The following runs, performed with PBEsol in SIESTA 5.4.2, seek the biaxial strain in its plane that brings the electron affinity of SnSeS (single layer) to 5.55 eV, with a tolerance of 0.01 eV. Calculations are available only at the following settings: 0, +0.75, +1.5 and +3 %.

A first calculation at 0 % returns 5.42 eV. At the extreme setting used first, the value was too low. This leaves only the settings on one side to be tried. The run at +0.75 % gives 5.46 eV. A linear estimate based on the last two results places the target near +2.44 %. The closest setting that can be used is +3 %, and it yields 5.55 eV. The result is within the tolerance, so no further run is needed. In total, three runs were made.